# Finding the biaxial strain in the (0001) plane that gives AlInSbN (R3m) the wanted volume per atom

Goal: the biaxial strain in the (0001) plane that brings the volume per atom of AlInSbN (R3m) to 22.292 Å³, within 0.050 Å³. Each run is a calculation with MACE-MPA-0 in MACE 0.3.16. Runs are possible only at the following settings: -2, -1, 0, +1 and +2 %.

I start at 0 %, which gives 22.025 Å³. The value so far is too low. Since stretching a crystal usually gives it more volume, the next run moves to +2 %, which gives 22.516 Å³. Linearly, the last two runs point to about +1.1 %. The run at +1 %, as close as the settings allow, gives 22.266 Å³. The target of 22.292 Å³ is now met within the tolerance, so the search ends after three runs.